### Searching crystals that contain tantalum for a wanted bulk modulus

The goal is a bulk modulus of 219.69 GPa, within 4.00 GPa. The candidates are 9 crystals that contain tantalum. We calculate them one after the other with PET-MAD-S 1.6, using UPET.

We already know the formation energy of every candidate from earlier calculations:

\begin{tabular}{lrr}
\hline
candidate & structure & formation energy (eV/atom) \\
\hline
TaAlRu2 & Heusler & -0.83 \\
ZrTaSi2 & P2\_1/m & -0.73 \\
TaNb3As2P2 & Pmm2 & -0.90 \\
HfTaC2 & P2/m & -0.95 \\
HfTaNbC3 & Imm2 & -0.87 \\
Ta4NbC5 & P-6m2 & -0.30 \\
Ta5VN6 & P-6 & -1.26 \\
TaAlCN & P3m1 & -0.68 \\
TiTaCN & Cm & -1.27 \\
\hline
\end{tabular}

Among crystals that contain tantalum, the bulk modulus is mostly lower where the formation energy is higher. This is known from earlier results. We choose candidates with it in mind.

1. The first candidate is ZrTaSi2. The calculation gives 165.93 GPa.
2. The value is below the target. So the next crystal should have a lower formation energy. Ta5VN6 has -1.26 eV/atom, and it gives 270.92 GPa.
3. A straight line through the last two results puts the target at a formation energy of about -1.00 eV/atom. Of the crystals left, HfTaC2 comes nearest, with -0.95 eV/atom. It gives 236.73 GPa.
4. A straight line through the last two results reaches the target at a formation energy of about -0.80 eV/atom. The nearest remaining candidate is TaAlRu2, with -0.83 eV/atom. We get 218.21 GPa.

The search ends here, after four runs. This is the crystal we looked for.